Here is the question. Which of these 12 crystals that contain gallium has an elastic constant C33 of 100.4 GPa, within 5.0 GPa? We calculate the elastic constant C33 one candidate at a time, with LDA in GPAW 26.7.0.

The table below lists the volume per atom for each candidate. These values come from earlier calculations.

<table>
<tr><th>candidate</th><th>volume per atom (Å³)</th></tr>
<tr><td>AlGaIn2Sb4 (P-42m)</td><td>30.52</td></tr>
<tr><td>GaCuO2 (R-3m)</td><td>10.78</td></tr>
<tr><td>GaAlP2 (P-4m2)</td><td>20.09</td></tr>
<tr><td>GaTlSe2 (I4/mcm)</td><td>24.16</td></tr>
<tr><td>GaP (wurtzite)</td><td>20.06</td></tr>
<tr><td>GaInP2 (P-4m2)</td><td>22.24</td></tr>
<tr><td>ScGaAsP (R3m)</td><td>23.58</td></tr>
<tr><td>AlGa2P2N (I-4m2)</td><td>16.81</td></tr>
<tr><td>AlGaInAs3 (P3m1)</td><td>23.91</td></tr>
<tr><td>AlGaS3 (R3c)</td><td>17.21</td></tr>
<tr><td>Al2GaSbAs2 (I-4m2)</td><td>24.27</td></tr>
<tr><td>GaIn2SbAs2 (I-4m2)</td><td>27.35</td></tr>
</table>

Here is a rule of thumb for crystals that contain gallium. When the volume per atom is larger, the elastic constant C33 is mostly lower. Earlier results support this, and we use it to choose. Take AlGaInAs3 first. It gives 138.3 GPa. The result is too high, so the next volume per atom should be larger. Al2GaSbAs2 has 24.27 Å³. It gives 103.0 GPa. That is close enough to the target. This crystal is the one, and it took two runs to find.